For MgZn3Cd2O6 (P3m1), I searched for the biaxial strain in the (0001) plane that gives a density of 5.91 g/cm³ within 0.01 g/cm³, using LDA in GPAW 26.7.0. Only -1, 0, +1 and +2 % can be run, and nothing in between.

First run, at 0 %: 5.97 g/cm³. The last value is too high, and stretching a crystal usually lowers its density. The next setting is therefore +2 %, with a result of 5.86 g/cm³. The last two runs, joined by a straight line, reach the target at roughly +1.1 %. At +1 %, the nearest possible setting, the result is 5.91 g/cm³. That is close enough to 5.91 g/cm³ to be within the tolerance, so no further runs are needed.